**Screening crystals that contain phosphorus for a given effective hole mass**

I search 8 crystals that contain phosphorus for an effective hole mass of 0.38 mₑ ± 0.01 mₑ, calculating one candidate after another with mBJ in VASP. All calculations start from structures relaxed with HSE06. Earlier calculations supply the following band gaps for the candidates.

| candidate | structure | band gap (eV) |
|---|---|---|
| Cd2Si2AsP3 | C2 | 2.0 |
| BP | zinc blende | 2.1 |
| Ga4InSb4P | I-4 | 0.9 |
| InB4Sb4P | I-4 | 1.1 |
| Cd2Sn2AsP3 | C2 | 1.0 |
| Mg3BeGe4P8 | C2 | 1.8 |
| B4AsP3 | Cm | 1.8 |
| MgBe3Ge4P8 | C2 | 1.7 |

Within crystals that contain phosphorus, earlier results link a larger band gap to a larger effective hole mass in most cases. I let this steer the search. The first candidate is Cd2Sn2AsP3, and its effective hole mass comes out as 0.21 mₑ. The result is below the target. Next is Mg3BeGe4P8, whose band gap is larger at 1.8 eV. It gives 0.41 mₑ. The linear estimate from the last two runs is a band gap near 1.7 eV. The closest remaining candidate is MgBe3Ge4P8, at 1.7 eV. It gives 0.39 mₑ. The result is close enough to 0.38 mₑ. I take this crystal as the answer.